### Search for a target density among crystals of space group I-4m2 that contain ruthenium

Among 12 crystals of space group I-4m2 that contain ruthenium, a crystal is sought whose density equals 10.3 g/cm³, within 0.1 g/cm³. Each candidate is calculated in turn with PBEsol in the unnamed plane-wave code.

Listed below is the mean atomic mass of each candidate, known before the search.

| candidate | mean atomic mass (u) |
|---|---|
| TiCuAgRu | 80.09 |
| TiAgRu2 | 89.47 |
| TiGaAgRu | 81.63 |
| Cu2AgRu | 84.01 |
| NbRuGe2 | 84.81 |
| HfPtRuSi2 | 106.16 |
| NbGa2Ru | 83.36 |
| TaAlAgRu | 104.22 |
| NbAlAgRu | 82.21 |
| HfPdRuSi2 | 88.43 |
| NbAl2Ru | 61.98 |
| RuMoN | 70.34 |

Among crystals of space group I-4m2 that contain ruthenium, a higher mean atomic mass has mostly gone with a higher density in earlier results. The choice of candidate follows this.

For the first candidate, HfPtRuSi2, the density comes out as 11.6 g/cm³. A lower mean atomic mass is needed after this high result, and HfPdRuSi2, at 88.43 u, is calculated next, giving 9.7 g/cm³. A linear estimate puts the target at a mean atomic mass of about 94.03 u. Of the remaining crystals, TiAgRu2 is nearest, at 89.47 u, and it yields 10.3 g/cm³. Since its value falls within the tolerance, this crystal is the one sought.